A mean nearest-neighbour distance of 1.987 Å, to within 0.030 Å, is wanted from among 10 crystals that contain niobium. The mean nearest-neighbour distance is worked out in UPET 0.3.1 with PET-MAD-S 1.6, one crystal at a time.

The candidates, with their known mean atomic mass:

| candidate | structure | mean atomic mass (u) |
|---|---|---|
| TaNb5Sb6 | Cm | 114.67 |
| Nb2Mo3 | I4/mmm | 94.73 |
| TaNbCN | Imm2 | 74.97 |
| Hf2NbN3 | P-3m1 | 81.98 |
| TiNb2N3 | C2/m | 45.95 |
| ZrNbN2 | P4/mmm | 53.04 |
| Li2NbAgO4 | P-6m2 | 34.83 |
| TaNbC2 | Imm2 | 74.47 |
| NbRe3Te4S4 | R3m | 107.51 |
| Nb4Ru2CN | P-3m1 | 74.97 |

For crystals that contain niobium, earlier results link a higher mean atomic mass with a larger mean nearest-neighbour distance in most cases. That trend steers the choice of candidate.

The search starts with ZrNbN2, whose mean nearest-neighbour distance comes out at 2.256 Å.

Too high. The next candidate should have a lower mean atomic mass, so Li2NbAgO4 (34.83 u) is tried. It gives 2.003 Å.

This is the crystal in question, and the search ends.